Using r2SCAN in VASP, we search for the pressure at which the lattice parameter c of YRh2Si2 (I4/mmm) equals 9.9472 Å within 0.0060 Å. The available settings are limited to 0, 2, 4 and 6 GPa.

The first run, at 2 GPa, gives 9.9049 Å. The value so far is too low. Since pressure usually shortens the lattice parameters, the next run used 0 GPa, which gave 9.9477 Å. The target, 9.9472 Å, is met within tolerance. Search complete. Between the runs, linear interpolation places exactly 9.9472 Å at about 0.02 GPa.